At which strain along [010] under uniaxial stress does the volume per atom of TaNbP2 (Imm2) come to 15.55 Å³, within 0.01 Å³? The question was answered with PBEsol calculations carried out in VASP. Runs are available at -1, -0.5, 0, +0.5 and +1 % and at no other settings, which means the setting in question can only be one of these.

The search begins at 0 %, where the result is 15.50 Å³. It is known that stretching a crystal usually gives it more volume. With the current value too low, this pointed the search toward +1 %, and the run there gave 15.56 Å³. Since the value is within the tolerance, the search ends at this run, having used two runs in total. By interpolation between the runs, exactly 15.55 Å³ would fall at about +0.833 %.